Finding the pressure that gives CdPbS2 (P4/mmm) the wanted lattice parameter a

The question here is which pressure gives CdPbS2 (P4/mmm) a lattice parameter a of 4.08 Å, within 0.01 Å, and we settled it with PBE calculations in VASP. The available runs are restricted to 0, 1.5, 3 and 6 GPa, and intermediate settings were not computed.

We started at 3 GPa, which gives 4.02 Å.

Given that pressure usually shortens the lattice parameters, a value that is too low points toward 1.5 GPa, and the run there gave 4.05 Å.

The last two runs, joined by a straight line, suggest roughly 0.0 GPa, and the nearest setting we could use, 0 GPa, yields 4.08 Å.

This lies within the tolerance around the target of 4.08 Å, so the search ends after three runs.